Target: a defect formation energy of 2.08 eV, within 0.10 eV, among 15 carbon interstitials. Each candidate is calculated with PBEsol in Quantum ESPRESSO, one after the other.

Earlier calculations give the maximum shift of a host atom of each candidate, listed below.

| candidate | crystal structure | defect | max. shift of a host atom (Å) |
|---|---|---|---|
| WMo5 | P4/mmm | C interstitial, cell of 25 atoms | 0.363 |
| Ti2CS | P6_3/mmc | C interstitial, cell of 33 atoms | 0.638 |
| ScAl2 | cubic Laves | C interstitial, cell of 25 atoms | 0.307 |
| Sn | I4/mmm | C interstitial, cell of 33 atoms | 0.262 |
| MoN | P6_3/mmc | C interstitial, cell of 33 atoms | 0.834 |
| Ba | bcc | C interstitial, cell of 33 atoms | 0.505 |
| Hf2InC | P6_3/mmc | C interstitial, cell of 33 atoms | 0.188 |
| HfTa2Nb3N6 | Amm2 | C interstitial, cell of 25 atoms | 1.409 |
| CaSi2 | R-3m | C interstitial, cell of 25 atoms | 0.670 |
| Zr3CN | R-3 | C interstitial, cell of 31 atoms | 0.129 |
| BaPtSi3 | I4mm | C interstitial, cell of 26 atoms | 0.449 |
| VSiC2 | P3m1 | C interstitial, cell of 33 atoms | 0.428 |
| ZrHf3Ti2N6 | P2/m | C interstitial, cell of 25 atoms | 1.296 |
| NbN | WC type | C interstitial, cell of 37 atoms | 0.811 |
| Si4Ge3C | P-43m | C interstitial, cell of 33 atoms | 0.696 |

Among carbon interstitials, a larger maximum shift of a host atom mostly goes with a higher defect formation energy, according to earlier results. This guides the choice of candidates.

First calculated is the C interstitial in CaSi2. Its defect formation energy comes out as 2.55 eV.

The result lies above the target. Next is the C interstitial in Ba, whose maximum shift of a host atom of 0.505 Å is smaller, and the calculation gives 2.09 eV.

That is within the tolerance, which ends the search with this crystal.